The aim is to find the biaxial strain in the (111) plane at which Ir (fcc) has a volume per atom of 14.683 Å³, to within 0.020 Å³. Calculations use PBE in VASP. Only the settings -0.75, 0, +0.75 and +1.5 % can be computed, and the search is restricted to them.

We start at 0 % and obtain 14.517 Å³. The value so far is too low. Since stretching a crystal usually gives it more volume, the next run moves to +0.75 %. It gives 14.676 Å³. That meets the target of 14.683 Å³ within the tolerance. The search ends after two runs.